Here we search for one setting. What strain along [1-100] under uniaxial stress brings the volume per atom of GaAlSb2 (P3m1) to 28.36 Å³? We accept any result within 0.01 Å³. The runs use VASP 6.6.1 with LDA. The answer must come from the settings we can actually run. Those are 0, +0.5, +1 and +1.5 %, and only those.

First try: 0 %. This gives 28.29 Å³. So far the value is too low. Since stretching a crystal usually gives it more volume, the search moves to +1 %. That run gives 28.43 Å³. A linear estimate gives about +0.50 %. We pick +0.5 %, the closest available setting. The run gives 28.36 Å³. That meets the tolerance. No further runs are needed.